The question is which of 15 crystals of space group Pm-3m reaches a Debye temperature of 342.17 K, to within 20.00 K. Each candidate is calculated in turn using PBEsol in Quantum ESPRESSO 7.5.

Below, the table lists the mean atomic mass of each candidate, which is already known.

```
candidate  mean atomic mass (u)
Hf3CuN4                    81.9
LiAg3Br4                   81.3
Rb4IF3                     65.7
SrPb3S4                   104.7
Na8SeS3                    29.9
Ba4TeS3                    96.6
HfNb3C4                    63.2
Ti3AlC                     36.5
Na4HF3                     18.7
Li8SeO3                    15.2
Sr3PCl3                    57.2
La4Bi3Sb                  163.0
Li8Te3S                    39.2
YRh3C                      81.9
Ca4S3O                     34.1
```

The choice was guided by earlier results for crystals of space group Pm-3m, among which those with a higher mean atomic mass mostly have a lower Debye temperature. The first calculation, for LiAg3Br4, gives 167.43 K. This is too low, so a crystal with a lower mean atomic mass is next: Li8Te3S, whose mean atomic mass is 39.2 u. It gives 313.25 K. The last two results give a linear estimate of about 30.9 u for the mean atomic mass. Among the candidates left, Na8SeS3 is closest with 29.9 u, and its result is 331.59 K. This crystal meets the target within the tolerance, which ended the search after three runs.